For WSi2 (I4/mmm), the shear strain between [110] and [001] is sought at which its minimum optical phonon frequency comes to 263.50 cm⁻¹, within 0.40 cm⁻¹, by means of HSE06 calculations performed with the unnamed code. Calculations are available only at 0, +1.5, +3 and +4.5 %, so the answer can be given only in terms of these settings.

Starting at +1.5 %, the first run returns 262.76 cm⁻¹. This value is below the target, and to find out which way to proceed a second run is made at 0 %, which gives 263.77 cm⁻¹. No further calculation is required, as this result already lies within the tolerance.